Which biaxial strain in the (11-20) plane brings the density of HgCdSe2 (P3m1) to 6.705 g/cm³ within 0.020 g/cm³? PET-MAD-S 1.6 runs in UPET decide it. Runs are possible only at -4.5, -3, -1.5 and 0 %.

Run 1, at 0 %, gives 6.664 g/cm³. The value is too low. Since stretching a crystal usually lowers its density, the next setting is -1.5 %, which gives 6.745 g/cm³. No setting meets the target. The target of 6.705 g/cm³ lies between the results for -1.5 % and 0 %, but neither is within tolerance. Closest is -1.5 %, with 6.745 g/cm³. A straight line between the two results reaches the target at about -0.8 %.